WMoSe4 (P-3m1): biaxial strain in the (0001) plane required for a given minimum direct gap

The aim was to find the biaxial strain in the (0001) plane at which the minimum direct gap of WMoSe4 (P-3m1) reached 1.221 eV, within 0.009 eV. This was determined by calculations with vdW-DF-C09 in SIESTA. The crystal structures had been relaxed beforehand with PBE+D3(BJ). Calculations could be carried out only at 0, +0.5, +1 and +1.5 %.

The first run, at 0 %, gave 1.339 eV. The value from the first run was too high, and that run had already used a setting at the limit of the range. This left settings on one side only. The run with +0.5 % gave 1.289 eV. A straight line through the last two runs reached the target at about +1.18 %. The nearest available setting, +1 %, gave 1.241 eV. The change was in the right direction but too small. A run further along, at +1.5 %, gave 1.195 eV. No setting met the tolerance. The target of 1.221 eV fell between the results for the neighbouring settings +1 % and +1.5 %, yet both missed it. +1 % came closest, at 1.241 eV. Linear interpolation between the two placed the target at about +1.22 %.